## W2TeO9 (Cmmm) and the pressure needed for a target lattice parameter b

To find where the lattice parameter b of W2TeO9 (Cmmm) comes to 12.6414 Å, within 0.0100 Å, we vary the pressure and calculate each setting with PBE in VASP 6.6.1. We can compute the crystal only at 0, 2.5, 5 and 10 GPa.

Starting at 0 GPa, we get 12.7820 Å. The value so far is too high. Since pressure usually shortens the lattice parameters, the next run moves to 5 GPa, which gives 12.6417 Å. The value falls inside the tolerance around the target, which ends the search after two runs.